Sought: the pressure at which the basal-plane phonon-limited resistivity at 300 K of Y2C (R-3m) reaches 39.89 μΩ cm, within 0.07 μΩ cm. This is answered by calculations with PBEsol in the unnamed code. No settings other than 0, 1.5, 3, 4.5 and 6 GPa are available for runs.

A first run at 0 GPa gives 39.28 μΩ cm. The result from the first run, made at one end of the settings, is too low. The search is thus confined to one side, and 3 GPa follows. The value obtained is 39.90 μΩ cm. The target of 39.89 μΩ cm is met within the tolerance. The search is complete after two runs. By interpolation, the exact target of 39.89 μΩ cm corresponds to about 2.95 GPa.